## Finding a crystal with a set ionisation energy among films with (001) faces that contain sulfur

The task is to find, among 12 films with (001) faces that contain sulfur, one whose ionisation energy is 6.05 eV, within 0.08 eV. Candidates are calculated one after another with r2SCAN in VASP.

For each candidate, the mean nearest-neighbour distance from earlier calculations is listed here.

<table>
<tr><th>candidate</th><th>crystal structure</th><th>film</th><th>mean nearest-neighbour distance (Å)</th></tr>
<tr><td>PbS(001)</td><td>rock salt</td><td>8.9 Å</td><td>2.88</td></tr>
<tr><td>SrS(001)</td><td>rock salt</td><td>12.0 Å</td><td>2.99</td></tr>
<tr><td>ZnS(001)</td><td>P4_2/mnm</td><td>11.4 Å</td><td>2.27</td></tr>
<tr><td>Na3SbS4(001)</td><td>I-43m</td><td>7.1 Å</td><td>2.55</td></tr>
<tr><td>Na4ZnCdS4(001)</td><td>I222</td><td>16.3 Å</td><td>2.55</td></tr>
<tr><td>Cu2S(001)</td><td>P4_32_12</td><td>13.0 Å</td><td>2.24</td></tr>
<tr><td>Pb3Se2S(001)</td><td>Immm</td><td>12.8 Å</td><td>2.85</td></tr>
<tr><td>KHgS(001)</td><td>C2/m</td><td>7.1 Å</td><td>2.83</td></tr>
<tr><td>KSbS2(001)</td><td>C2/c</td><td>8.8 Å</td><td>2.61</td></tr>
<tr><td>AgPbAsS3(001)</td><td>P2_1/c</td><td>3.6 Å</td><td>2.39</td></tr>
<tr><td>AlGaS3(001)</td><td>C2/m</td><td>6.8 Å</td><td>2.23</td></tr>
<tr><td>GaInS3(001)</td><td>C2/m</td><td>14.0 Å</td><td>2.34</td></tr>
</table>

Earlier results for films with (001) faces that contain sulfur point to a trend. A larger mean nearest-neighbour distance mostly comes with a lower ionisation energy, so we pick candidates accordingly.

The calculation for Na4ZnCdS4(001), our first candidate, gives an ionisation energy of 5.07 eV. The result is below the target, which points to a crystal with a smaller mean nearest-neighbour distance. For ZnS(001), with a mean nearest-neighbour distance of 2.27 Å, the value obtained is 6.31 eV. Following a straight line through the last two points, we look for a mean nearest-neighbour distance near 2.33 Å. That leads to GaInS3(001) (2.34 Å), with a result of 5.85 eV. The search comes up empty this time. Every result so far, together with the rule we followed, points to a mean nearest-neighbour distance between 2.27 Å and 2.34 Å for the wanted crystal. Yet no untried candidate has a value in that window. GaInS3(001) came closest, with 5.85 eV.